Among 11 crystals of three elements, the aim is to find one with a c-axis lattice thermal conductivity at 300 K of 38 W/(m K), within 2 W/(m K), by calculating the c-axis lattice thermal conductivity at 300 K with PBEsol in the unnamed code for one candidate after another. The transverse speed of sound of each candidate is known from earlier calculations and is listed below.

| candidate | structure | transverse speed of sound (km/s) |
|---|---|---|
| Ga3In2P5 | R3m | 3.1 |
| Zn3Te2S | P3m1 | 2.2 |
| Ga7Sb6As | R3m | 2.4 |
| Ga3In2N5 | I-4m2 | 3.5 |
| BaWO4 | I4_1/a | 2.0 |
| Hg4Te3Se | P-4m2 | 1.3 |
| In2AsP | P3m1 | 2.3 |
| Hg5Te4Se | R3m | 1.3 |
| Si3Ge3N8 | R-3m | 6.2 |
| Al7As6P | R3m | 3.4 |
| MgHg4S5 | I-4m2 | 1.6 |

Since earlier results for crystals of three elements show a higher transverse speed of sound mostly going with a higher c-axis lattice thermal conductivity at 300 K, the candidates are chosen accordingly.

Calculated first, Ga3In2N5 gives 47 W/(m K).

Since the result is too high, the next candidate has a lower transverse speed of sound. This is Ga7Sb6As, at 2.4 km/s, and it gives 16 W/(m K).

Taking a straight line through the last two results, a transverse speed of sound of about 3.2 km/s should meet the target. This makes Ga3In2P5, at 3.1 km/s, the next choice, and it gives 21 W/(m K).

The value falls short, so the choice falls on a higher transverse speed of sound: Al7As6P (3.4 km/s) yields 37 W/(m K).

Since this is within the tolerance of the target value, this crystal is the one that was looked for, found after four runs.